Screening crystals that contain zinc by effective electron mass

The task is to find which of 13 crystals that contain zinc comes to an effective electron mass of 0.12 mₑ, allowing 0.01 mₑ. The candidates are calculated with LDA in SIESTA 5.4.2, one at a time. The following table shows the band gap of the candidates, which is known from earlier calculations.

| candidate | structure | band gap (eV) |
|---|---|---|
| MgZn2S3 | Pmn2_1 | 2.54 |
| ZnAl2Ga2CdO8 | Imm2 | 2.72 |
| Zn2Cd2TeSe3 | R3m | 0.49 |
| MgZnCdTeSe2 | Cmc2_1 | 1.26 |
| ZnCdMo2O8 | P2 | 2.11 |
| ZnSnO3 | C2/m | 1.53 |
| Zn3Te2Se | Imm2 | 1.10 |
| ZnSiO3 | C2/m | 3.21 |
| Zn2SiSnO6 | R3 | 2.19 |
| Zn2AsI | R3m | 0.31 |
| CaZn2N2 | P-3m1 | 1.10 |
| ZnCd3Te2S2 | Cmm2 | 0.57 |
| ZnAlGaSe4 | I-4 | 1.88 |

Earlier results for crystals that contain zinc show that those with a larger band gap mostly also have a larger effective electron mass. This was used to guide the choice of candidates.

1. For the first candidate, ZnAl2Ga2CdO8, the calculated effective electron mass is 0.28 mₑ.
2. The value is too high. The next choice is therefore Zn2SiSnO6, which has a smaller band gap of 2.19 eV, and its result is 0.26 mₑ.
3. This is too high, so the next candidate has a smaller band gap: ZnAlGaSe4, with 1.88 eV. It gives 0.15 mₑ.
4. The last two results give a straight line. The target lies at a band gap of about 1.80 eV. Of the candidates left, ZnSnO3 is closest (1.53 eV). It gives 0.22 mₑ.
5. Against the rule of thumb, ZnSnO3 gives a value further from the target. So the band gap is only a rough guide, and more candidates are tried. Since the result is above the target, a crystal with a smaller band gap is chosen next. This is MgZnCdTeSe2, whose band gap is 1.26 eV, and it gives 0.12 mₑ.

This result is close enough to the target of 0.12 mₑ, so the search ends with this crystal after five runs.